Search over biaxial strain in the (0001) plane for InAg3Au (R3m). Goal: strain normal to the plane = -1.0 % within 0.2 %. Runs: SevenNet-l3i5, SevenNet. Runs are available only at -1.5, -0.75, +0.75 and +1.5 %.

Initial setting +1.5 %, result -1.7 %. +0.75 % was chosen next because a crystal that is stretched in a plane usually gets thinner across it and the value so far is too low. It gives -0.9 %. This is within the tolerance around the target of -1.0 %, so the search ends here after two runs.